## MgZnCdO3 (P3m1): setting the band gap by adjusting the strain along [0001] under uniaxial stress

You wanted to know what strain along [0001] under uniaxial stress brings the band gap of MgZnCdO3 (P3m1) to 1.05 eV, give or take 0.01 eV. I ran G0W0@PBE calculations in ABINIT to find out. The structures had already been relaxed with PBE before any of these calculations. I should mention that I'm limited to 0, +1.5, +3 and +4.5 %, and runs at any other setting aren't possible.

To begin with I did a run at 0 % and got 1.20 eV. The first run used a setting at one end of the range, and its result was too high. That leaves only the settings on one side, so I tried +3 % next, which gave 1.05 eV. That falls within the tolerance, so no further runs were needed.